The question is at which pressure the mean nearest-neighbour distance of BaPbH6 (R-3m) reaches 1.9887 Å, within 0.0040 Å. Calculations with PBEsol in Quantum ESPRESSO answer it. The calculations cover only the settings 0, 4, 8, 12 and 16 GPa.

A first run is made at 0 GPa. The result is 2.0418 Å. So far the value is too high. It is known that pressure usually brings the atoms closer together. The search therefore moves to 8 GPa, which gives 1.9877 Å. This meets the target of 1.9887 Å within the tolerance. The search is complete. Interpolation between the runs puts the exact value of 1.9887 Å at about 7.85 GPa.